We search 12 crystals that contain chlorine for one whose volume per atom equals 28.9 Å³ within 0.4 Å³. Each candidate in turn gets a calculation with PET-OMat-S in UPET. Each candidate comes with a known mean atomic mass, as listed below:

\begin{tabular}{lrr}
\hline
candidate & structure & mean atomic mass (u) \\
\hline
Al2Cu2SbPCl2 & C2 & 50.59 \\
CsKCl2 & Cmcm & 60.73 \\
Li5BrCl4 & R-3m & 25.64 \\
K2AgSbCl6 & Fm-3m & 52.05 \\
Na5I2Cl3 & C2/m & 47.51 \\
BaSrPCl & P4/mmm & 72.84 \\
Sr2CuI2Cl4 & I4/mmm & 70.49 \\
Na3CrCl6 & P-31c & 33.37 \\
Cs2PbCl6 & Fm-3m & 76.19 \\
Na3LiBrCl3 & R3m & 32.77 \\
In3BrCl2 & P-6m2 & 82.54 \\
LaBrCl2 & Pm & 72.43 \\
\hline
\end{tabular}

Earlier results for crystals that contain chlorine guide the search. In these crystals, the volume per atom is mostly larger when the mean atomic mass is higher.

1. Starting with CsKCl2, we find a volume per atom of 37.6 Å³.
2. This is too high, so the next candidate has a lower mean atomic mass: Na3LiBrCl3, with 32.77 u. It gives 29.1 Å³.

The crystal thus fulfils the condition, and the search ends after two runs.